Among 10 crystals of space group P4/mmm that contain cobalt, one with an electron–phonon coupling constant of 0.083 is sought. The tolerance is 0.010. Candidates are calculated one after another with r2SCAN in the unnamed code.

The following table gives the Drude plasma energy of each candidate. The values come from earlier calculations.

```
candidate,Drude plasma energy (eV)
TaAlCo2,5.30
Al2CoRu,5.45
CoW,6.60
AlGaCo2,3.89
Al3Co2Ag,4.25
Al3Co2Ru,4.46
TaCo2Cu,2.87
TiAl2Co,4.56
NbCo2Rh,4.81
CoAuSn4,4.94
```

For crystals of space group P4/mmm that contain cobalt, earlier results link Drude plasma energy and electron–phonon coupling constant. A higher value of one mostly comes with a higher value of the other. The choice of candidates follows this.

The first candidate is Al3Co2Ag. Its electron–phonon coupling constant comes out as 0.219.

The value is above the target. The next candidate should have a lower Drude plasma energy. AlGaCo2 has 3.89 eV, and it gives 0.077.

This value is close enough to the target. No further crystal is checked.